At which biaxial strain in the (10-10) plane does the in-plane stress of Si5PbC6 (P3m1) reach −7.484 GPa, within 0.800 GPa? I answer this with PBEsol calculations in Quantum ESPRESSO. The settings I can compute are limited to -1.6, -0.8, +0.8 and +1.6 %.

At +1.6 %, the result is 7.048 GPa. Result so far: too high. It is known that more stretching needs more tensile stress, which points to −0.8 %. That run gives −3.947 GPa. A straight line through the last two runs reaches the target at about −1.57 %. The nearest available setting is −1.6 %, which gives −8.020 GPa. This result lies within the tolerance of the target, and I stop after three runs.